## Locating the strain along [001] under uniaxial stress at which GeSnSb4Te8 (Cm) reaches a target mean nearest-neighbour distance

This section describes a search: at which strain along [001] under uniaxial stress does the mean nearest-neighbour distance of GeSnSb4Te8 (Cm) come to 2.8756 Å, within 0.0005 Å? The calculations were done with PBE, using VASP 6.6.1. Only the settings -2, -1, 0, +1 and +2 % can be computed, and the search is restricted to these values.

We start at 0 % and obtain 2.8801 Å.

Since the result is too high and the direction is not yet known, a second run follows at −1 %, giving 2.8830 Å.

Following a straight line through the last two runs leads to roughly +1.6 %. The closest available setting, +2 %, yields 2.8727 Å.

A linear estimate from the last two runs puts the target near +1.2 %. We run at +1 %, the closest setting available, and get 2.8759 Å.

Since this is within the tolerance, we stop here.